Calculations with PBEsol in GPAW were used to find at which biaxial strain in the (010) plane the volume per atom of Si5Ge2SnC4 (Cm) came to 14.497 Å³, within 0.020 Å³. At no setting other than 0, +0.75, +1.5 and +2.25 % was a run possible.

Starting at +0.75 %, the calculation returned 14.362 Å³. The result up to this point was too low. Because stretching a crystal usually gives it more volume, the setting was changed to +1.5 %. This gave 14.507 Å³. With this value inside the tolerance, the search was complete after two runs. By interpolation between the runs, a result of exactly 14.497 Å³ would correspond to about +1.448 %.